Goal: find the strain along [0001] under uniaxial stress that brings the transverse strain of CsW3O9 (P6/mmm) to 0.08 % within 0.01 %, using PBEsol calculations in VASP. For this check, calculations are possible at -1, -0.5, +0.5 and +1 % only, and I cannot add intermediate settings.

My first setting was +0.5 %, which gives −0.04 %.

It is known that a crystal that is stretched in one direction usually shrinks across it. The value I have is too low, so I stepped to −1 % on the appropriate side and obtained 0.08 %.

This is close enough to the target of 0.08 %, and the search ends after two runs.